Identifying a crystal with a given formation energy among crystals of space group I-4

Using r2SCAN in VASP 6.6.1, we calculate the formation energy of 11 crystals of space group I-4 one by one until a value of −0.666 eV/atom, within 0.020 eV/atom, is found.

The mean nearest-neighbour distance of each candidate is known from earlier calculations and is listed in the following table.

| candidate | mean nearest-neighbour distance (Å) |
|---|---|
| LuV2BiO8 | 1.8359 |
| AlAgSnTe4 | 2.6848 |
| GaInAu2S4 | 2.3746 |
| Ga2HgS4 | 2.3267 |
| AlTlAg2S4 | 2.3718 |
| Zn2GaPN4 | 1.7849 |
| CuAgHgSnS4 | 2.3782 |
| Mg2GeSnP4 | 2.4087 |
| GaIn4Sb5 | 2.7500 |
| Ge5SnPb4 | 2.7037 |
| ZnHg4Te4Se | 2.6738 |

For crystals of space group I-4, earlier results indicate that the formation energy is mostly higher when the mean nearest-neighbour distance is larger. The search makes use of this.

We start with AlTlAg2S4, which gives −0.569 eV/atom.

The value exceeds the target, so we turn to a smaller mean nearest-neighbour distance and calculate Ga2HgS4 (2.3267 Å), which yields −0.678 eV/atom.

This value agrees with the target of −0.666 eV/atom within the tolerance, so this crystal is the one looked for.